Using LDA in GPAW, we calculate the change in volume per atom of 11 lead-doped crystals one by one until a value of 2.45 %, within 0.20 %, is found.

The following table gives the distance to the site's neighbours for each candidate. All values come from earlier calculations.

| candidate | crystal structure | defect | mean distance to neighbours (Å) |
|---|---|---|---|
| WMoSi3Ge | P4mm | Pb-doped, cell of 24 atoms | 2.800 |
| Li2AgSn | Heusler | Pb-doped, cell of 32 atoms | 2.764 |
| Al10WMo | P312 | Pb-doped, cell of 36 atoms | 2.849 |
| GaCuSe2 | I-42d | Pb-doped, +0.75% biaxial strain in the (001) plane, cell of 32 atoms | 2.850 |
| GaAlAs2 | P3m1 | Pb-doped, cell of 48 atoms | 2.681 |
| Al4CuRu | R-3m | Pb-doped, cell of 24 atoms | 2.656 |
| Hf2Ru2AsP | P-6 | Pb-doped, cell of 36 atoms | 2.778 |
| Al3InC3 | P-6m2 | Pb-doped, cell of 28 atoms | 2.138 |
| Al4AsP3 | Amm2 | Pb-doped, cell of 32 atoms | 2.650 |
| AlIn5As6 | P3m1 | Pb-doped, cell of 36 atoms | 2.724 |
| CaLi6Cl8 | Fm-3m | Pb-doped, cell of 30 atoms | 2.969 |

Among lead-doped crystals, a larger distance to the site's neighbours mostly goes with a larger change in volume per atom, as earlier results show. This tells us which candidates to try first.

The first candidate is Pb-doped Hf2Ru2AsP. Its change in volume per atom is 1.74 %.

This is too low, so the next candidate should have a larger distance to the site's neighbours. We take Pb-doped Al10WMo, with a distance to the site's neighbours of 2.849 Å, and obtain 2.02 %.

The linear estimate from the last two results is a distance to the site's neighbours of about 2.958 Å. Among the remaining crystals, Pb-doped CaLi6Cl8, with 2.969 Å, is nearest, and its value is 11.14 %.

From a straight line through the two latest results, the target should be near a distance to the site's neighbours of 2.855 Å. The nearest candidate left is Pb-doped GaCuSe2, at 2.850 Å, with a result of 3.28 %.

At this point the search has come up empty. Read through the rule that steered the search, the results so far suggest that the crystal we want should have a distance to the site's neighbours between 2.849 Å and 2.850 Å. None of the candidates we have not yet tried has a value in that window. Of all the crystals computed, Pb-doped Al10WMo came closest, at 2.02 %.